For Cd4TeS3 (Amm2), we look for the biaxial strain in the (010) plane that brings the density to 5.125 g/cm³, allowing a deviation of 0.010 g/cm³, and we do so by running Stillinger-Weber calculations in LAMMPS 22 Jul 2025. In answering this, we are restricted to the settings at which a run can be made, namely 0, +1, +2 and +3 %.

Our first run is made at 0 % and returns 5.191 g/cm³.

To correct a value that is too high, we use the fact that stretching a crystal usually lowers its density. It points to +2 % as the next setting, for which we find 5.050 g/cm³.

By a linear estimate from the last two runs, the target should lie at about +0.9 %. The run at +1 %, the nearest setting available, gives 5.120 g/cm³.

This meets the target of 5.125 g/cm³ within the tolerance, which brings the search to an end.